Using PBE in VASP 6.6.1, candidates from 11 crystals of space group P4/mmm that contain bromine are calculated one after another until one has an elastic constant C12 of 10.87 GPa, within 0.80 GPa.

The table lists the mean nearest-neighbour distance of every candidate, taken from earlier calculations.

\begin{tabular}{lr}
\hline
candidate & mean nearest-neighbour distance (Å) \\
\hline
RbKIBr & 3.5434 \\
Cs2BrCl & 3.7036 \\
Na6IBrO2 & 2.5197 \\
Li6BrClO2 & 2.1201 \\
LiAgBrCl & 2.7967 \\
Sc2PBr3 & 2.6706 \\
Sc2PBrCl2 & 2.5660 \\
Rb2IBr & 3.7365 \\
Tl2IBr & 3.5825 \\
SrLi4Te2Br2 & 2.8037 \\
CsPbBr2Cl & 3.1846 \\
\hline
\end{tabular}

Among crystals of space group P4/mmm that contain bromine, a larger mean nearest-neighbour distance has mostly gone with a lower elastic constant C12 in earlier results, and the choice follows this.

Cs2BrCl is run first and yields 5.16 GPa.

To bring the value up, RbKIBr follows, whose mean nearest-neighbour distance of 3.5434 Å is smaller. Result: 10.93 GPa.

That matches the target of 10.87 GPa, so this is the crystal sought. The search ends after two runs.